**A screen of crystals with the Heusler structure that contain iron for a given longitudinal speed of sound**

We look for a longitudinal speed of sound of 5.124 km/s, within 0.090 km/s, among 11 crystals with the Heusler structure that contain iron. Each candidate is calculated separately. The method is SevenNet-l3i5, the program SevenNet.

Below is the mean nearest-neighbour distance of each candidate, as found in earlier calculations.

| candidate | mean nearest-neighbour distance (Å) |
|---|---|
| TiTaFe2 | 2.6113 |
| ScTaFe2 | 2.6647 |
| TaAlFe2 | 2.5574 |
| FeRu2Pb | 2.7208 |
| FeRu2Sn | 2.6763 |
| VAlFe2 | 2.4715 |
| FeRu2Bi | 2.7493 |
| TaFe2W | 2.6294 |
| MnAlFe2 | 2.4603 |
| CrAlFe2 | 2.4552 |
| AlFe2Mo | 2.5351 |

We choose the next candidate with a rule from earlier results. For crystals with the Heusler structure that contain iron, the longitudinal speed of sound is mostly lower when the mean nearest-neighbour distance is larger. The search begins with ScTaFe2, which gives 4.994 km/s. This is too low. So we pick a crystal with a smaller mean nearest-neighbour distance: TaFe2W, with 2.6294 Å. It gives 4.303 km/s. The rule of thumb did not work for TaFe2W. Its result lies further from the target. The mean nearest-neighbour distance is only part of the story. We go on. To bring the result up, we pick a crystal with a smaller mean nearest-neighbour distance, namely AlFe2Mo at 2.5351 Å. The calculation gives 6.250 km/s. The straight line through the last two results reaches the target at a mean nearest-neighbour distance of about 2.5896 Å, and TiTaFe2 (2.6113 Å) is closest among those left. It gives 5.063 km/s. So this is the crystal we were looking for.